Which of 14 crystals that contain barium has an elastic constant C12 of 23.8 GPa, within 5.0 GPa? We answer this by calculating one candidate at a time with MACE-MPA-0 in MACE. The following table gives, for each candidate, the formation energy as found in earlier calculations.

```
candidate    structure  formation energy (eV/atom)
BaZrTe3       P6_3/mmc                       −1.21
BaSrRu2O6       P4/mmm                       −1.88
BaLi4N2       I4_1/amd                       −0.40
Ba2Zr3SnO9      P4/mmm                       −3.06
BaTiSO2         P4/mmm                       −2.49
Ba4Sb3           I-43d                       −1.04
BaNaNbSnO6       F-43m                       −2.45
BaRu2Bi2        I4/mmm                       −0.09
BaSrHfTaO6       F-43m                       −3.25
Ba2Sr7           P-3m1                        0.01
BaSi3GeO9        P-6c2                       −2.81
BaSr2CaSb2O       I4mm                       −1.59
BaLaZn2Ge2       P-6m2                       −0.60
Ba2NbBiO6       P4/mmm                       −2.47
```

Previous results for crystals that contain barium suggest a rule we can use here: a higher formation energy mostly comes with a lower elastic constant C12. We pick candidates accordingly.

For Ba2NbBiO6, the first candidate, the elastic constant C12 is 53.2 GPa. The value exceeds the target. A candidate with a higher formation energy is BaSr2CaSb2O (−1.59 eV/atom), and its result is 21.8 GPa. That meets the target of 23.8 GPa, so the search stops with this crystal.